The search concerns which of 8 crystals of space group I4/mmm has a Fermi velocity of 6.484 ×10⁵ m/s to within 0.300 ×10⁵ m/s. Candidates are evaluated one by one using RPBE in GPAW. For each candidate, the mean nearest-neighbour distance obtained in earlier calculations is summarised in the table below.

| candidate | mean nearest-neighbour distance (Å) |
|---|---|
| TaAl3 | 2.7476 |
| HfAl3 | 2.8136 |
| VAl3 | 2.6866 |
| Cr2Al | 2.4803 |
| MoGe2 | 2.7074 |
| In | 3.3947 |
| LiAl3 | 2.8749 |
| WGe2 | 2.7163 |

Earlier results for crystals of space group I4/mmm show that a larger mean nearest-neighbour distance mostly goes with a higher Fermi velocity, and this trend is used to guide the choice of candidates.

For TaAl3, chosen as the starting candidate, the Fermi velocity is found to be 3.424 ×10⁵ m/s. The value falls short of the target, so a candidate with a larger mean nearest-neighbour distance is chosen. For LiAl3 (2.8749 Å), 10.652 ×10⁵ m/s is obtained. The target is estimated at a mean nearest-neighbour distance of about 2.8015 Å by a straight line through the last two points, and HfAl3, with 2.8136 Å, is the closest remaining choice. It gives 6.425 ×10⁵ m/s. This crystal is therefore the one sought, and the search was ended after three runs.